# Tuning the maximum zone-centre phonon frequency without LO shift of TaNbAs2 (Imm2) by biaxial strain in the (001) plane

The study seeks the biaxial strain in the (001) plane at which TaNbAs2 (Imm2) has a maximum zone-centre phonon frequency without LO shift of 279 cm⁻¹, within 1 cm⁻¹. We run r2SCAN in VASP 6.6.1 to find it. Runs are available at -2.4, -1.2, 0, +1.2 and +2.4 % and at no other setting.

We start at +1.2 % and obtain 259 cm⁻¹. This is too low, and one run does not show which way to go, so we try −1.2 % next. It gives 272 cm⁻¹. A straight line through the last two runs reaches the target at about −2.5 %. The nearest available setting, −2.4 %, gives 279 cm⁻¹. The result lies within the tolerance, which ends the search after three runs.

The table below lists every run described above, in the order we carry them out.

```
strain (%)  max. phonon at Γ, no LO shift (cm⁻¹)
1.2                                          259
−1.2                                         272
−2.4                                         279
```